### Adjusting the mean nearest-neighbour distance of C (diamond) by strain along [110] under uniaxial stress

At which strain along [110] under uniaxial stress does C (diamond) have a mean nearest-neighbour distance of 1.531 Å, within 0.001 Å? Calculations with Tersoff in LAMMPS provide the answer. The calculations can only be run at the following settings: -1.5, -1, -0.5 and 0 %.

We start at −0.5 % and obtain 1.540 Å.

Our current result is too high. We know from physics that stretching a crystal usually moves its atoms apart. This points to −1.5 % as the next setting, and the calculation gives 1.531 Å. Since this lies within the tolerance, no further runs are needed. In total the search took two runs.